Our question is which of 13 crystals that contain nitrogen has a Young's modulus of 324 GPa, allowing a tolerance of 20 GPa. We calculate the Young's modulus with AM05 in VASP 6.6.1, one candidate after another.

For each candidate we also know the volume per atom from previous calculations. These values are collected in the following table.

| candidate | volume per atom (Å³) |
|---|---|
| B3PN2 (Imm2) | 7.627 |
| InAlN2 (P-4m2) | 12.773 |
| Ti4C3N (Pm-3m) | 9.700 |
| AlN (wurtzite) | 10.451 |
| B3PN2 (I-4m2) | 7.583 |
| GaN (zinc blende) | 11.349 |
| TiPN3 (Amm2) | 12.735 |
| AlN (P6_3/mmc) | 9.763 |
| GaN (wurtzite) | 11.344 |
| InN (rock salt) | 12.541 |
| AlN (zinc blende) | 10.484 |
| LaN (rock salt) | 18.117 |
| TiN (rock salt) | 9.304 |

Earlier results for crystals that contain nitrogen show that those with a larger volume per atom mostly have a lower Young's modulus, and we can use this to guide our choice.

For TiN, the first candidate, the result is 489 GPa. To bring the value down toward the target, we pick a crystal with a larger volume per atom, namely InN with 12.541 Å³. It yields 258 GPa. From a linear estimate based on the last two results, the target lies at a volume per atom of about 11.616 Å³. Among those left, GaN (zinc blende) is nearest (11.349 Å³) and gives 272 GPa. To bring the value up toward the target, we pick a crystal with a smaller volume per atom, namely AlN (wurtzite) with 10.451 Å³. It yields 300 GPa. Estimate by straight line: volume per atom ≈ 9.681 Å³. Next Ti4C3N (9.700 Å³): 499 GPa. The result is too high. Following our rule, we turn to AlN (P6_3/mmc), which has a larger volume per atom of 9.763 Å³, and obtain 312 GPa. Since this result falls within the tolerance, we have found the crystal that matches 324 GPa, after six runs.